## Searching phosphorus-doped crystals for a target maximum gap near the Fermi level

The aim is to find, among 8 phosphorus-doped crystals, one with a maximum gap near the Fermi level of 0.227 eV, within a tolerance of 0.050 eV. The calculations use LDA in VASP 6.6.1 and are done one candidate at a time.

The distance to the site's neighbours of each candidate is known from earlier calculations and is listed below.

```json
[
  {"candidate": "LiAlC2O6", "crystal structure": "R-3", "defect": "P-doped, cell of 40 atoms", "mean distance to neighbours (Å)": 1.723},
  {"candidate": "Si7Ge", "crystal structure": "R3m", "defect": "P-doped, cell of 32 atoms", "mean distance to neighbours (Å)": 2.335},
  {"candidate": "HfSeS", "crystal structure": "P3m1", "defect": "P-doped, +1.5% biaxial strain in the (0001) plane, cell of 27 atoms", "mean distance to neighbours (Å)": 2.541},
  {"candidate": "Al2CS", "crystal structure": "R3m", "defect": "P-doped, −2% biaxial strain in the (0001) plane, cell of 28 atoms", "mean distance to neighbours (Å)": 2.290},
  {"candidate": "AlAs", "crystal structure": "zinc blende", "defect": "P-doped, cell of 54 atoms", "mean distance to neighbours (Å)": 2.493},
  {"candidate": "ZnCdSeS", "crystal structure": "P3m1", "defect": "P-doped, cell of 32 atoms", "mean distance to neighbours (Å)": 2.329},
  {"candidate": "Si2Ge", "crystal structure": "P3m1", "defect": "P-doped, cell of 36 atoms", "mean distance to neighbours (Å)": 2.321},
  {"candidate": "BN", "crystal structure": "wurtzite", "defect": "P-doped, cell of 36 atoms", "mean distance to neighbours (Å)": 1.781}
]
```

In earlier results for phosphorus-doped crystals, the maximum gap near the Fermi level was mostly smaller when the distance to the site's neighbours was larger. The next candidate is chosen with this in mind.

The first candidate is P-doped Si7Ge, whose maximum gap near the Fermi level comes out at 0.319 eV.

The value is too high, which points to a larger distance to the site's neighbours. The next choice, P-doped AlAs at 2.493 Å, yields 0.209 eV.

The search therefore ends with this crystal.